Finding the share of Mo replaced by Hf at which TiTa3Mo4 (Cmm2) has the desired lattice parameter a

Calculations with MACE-MPA-0, run in MACE 0.3.16, are used to find the share of Mo replaced by Hf that gives TiTa3Mo4 (Cmm2) a lattice parameter a of 3.2079 Å within 0.0010 Å. Runs may be made at 0, 6.25, 12.5 and 25 %. No other settings are possible.

The first run, at 25 %, gives 3.2342 Å. Since the first run was made at an extreme setting and returned a value that was too high, the search can continue in one direction only. The next run used 6.25 % and gave 3.2196 Å. Moving in the same direction, the next run is made at 0 %, since the last step fell short. The result is 3.2086 Å. The result lies within the tolerance of the target value, so the search is complete after three runs.

The runs described above are tabulated here in chronological order.

| share replaced (%) | a (Å) |
|---|---|
| 25 | 3.2342 |
| 6.25 | 3.2196 |
| 0 | 3.2086 |